Exercise: search 8 crystals of space group Immm for a Fermi velocity of 2.521 ×10⁵ m/s. The tolerance is 0.400 ×10⁵ m/s. We calculate one candidate at a time with PBEsol in VASP.

Earlier calculations give the volume per atom of each candidate. The table below lists these values.

```
candidate  volume per atom (Å³)
CoRu3                     12.83
Pd2Mo                     14.52
InBi                      28.98
NiRh2                     12.54
InCd3                     22.56
NbMo3                     15.82
AlRu3                     13.34
Fe3Co                     11.01
```

Earlier results for crystals of space group Immm show a trend. Those with a larger volume per atom mostly have a higher Fermi velocity. We use this to guide the choice.

Step 1: calculate InCd3. The result is 12.453 ×10⁵ m/s. The last result lies above the target. We pick NiRh2, since its volume per atom of 12.54 Å³ is smaller. Its result is 2.767 ×10⁵ m/s. The result agrees with the target 2.521 ×10⁵ m/s within the tolerance. The search ends with this crystal after two runs.